# Matching a target elastic constant C11 within crystals of space group R3m

Using MACE-MPA-0 in MACE, we calculate the elastic constant C11 of 9 crystals of space group R3m one by one until one reaches 416.2 GPa within 10.0 GPa.

The following table collects the volume per atom of the candidates, taken from earlier calculations.

\begin{tabular}{lr}
\hline
candidate & volume per atom (Å³) \\
\hline
Co3NiRu3 & 12.503 \\
Al2CS & 15.620 \\
Cs4ZnAsP & 44.914 \\
AlGaHgO4 & 11.820 \\
Sc2AlGa2N5 & 10.179 \\
BePbS2 & 22.484 \\
Zn4CdS5 & 21.332 \\
Ge2Sn5Pb3 & 35.182 \\
GaIn4P5 & 25.610 \\
\hline
\end{tabular}

The search draws on earlier results for crystals of space group R3m, in which the elastic constant C11 is mostly lower where the volume per atom is larger.

1. Our first calculation, on GaIn4P5, returns 113.1 GPa.
2. The value falls short, so we move to Sc2AlGa2N5, with a smaller volume per atom of 10.179 Å³. It returns 413.1 GPa.

That matches the target of 416.2 GPa, and the search stops after two runs.